The question is which thickness of a film with (11-20) faces brings the work function of ZrTiN2 (R-3m) to 3.37 eV, within 0.02 eV. It is answered with LDA in GPAW. The data set covers 4.6, 6.2, 7.7 and 9.3 Å and no other settings.

We start at 7.7 Å. This gives 3.12 eV. This is below the target, and the direction is not yet known. The next run is at 6.2 Å and gives 3.24 eV.

This is closer, but not close enough. We go further, to 4.6 Å. The result is 3.38 eV. This is within the tolerance. The search ends here.